It is asked which of 10 crystals of space group R3 has a volume per atom of 11.1 Å³, within 0.3 Å³. The volume per atom is calculated with r2SCAN in VASP 6.6.1 for one candidate at a time.

The mean atomic mass of each candidate is already known and is listed in the table below.

| candidate | mean atomic mass (u) |
|---|---|
| Rh3IrSb4Se4 | 109 |
| Co4Si3Ge | 49 |
| NaLiTa2O6 | 49 |
| AlGa2InO6 | 38 |
| Zr3Ge3N8 | 43 |
| Zr3Sn3N8 | 53 |
| KNaNb2O6 | 34 |
| LaLuScAlO6 | 48 |
| Zr3Si3N8 | 34 |
| Cr4Se3S3 | 54 |

Earlier results for crystals of space group R3 show that those with a higher mean atomic mass mostly have a larger volume per atom. This is used to guide the choice of candidates. The calculation is first performed for Rh3IrSb4Se4, yielding a volume per atom of 20.1 Å³. A crystal with a lower mean atomic mass is needed because the last value is too high. The choice falls on NaLiTa2O6 (mean atomic mass 49 u), which gives 11.3 Å³. This crystal meets the target of 11.1 Å³ within the tolerance and is thus the one that was sought. The search required two runs.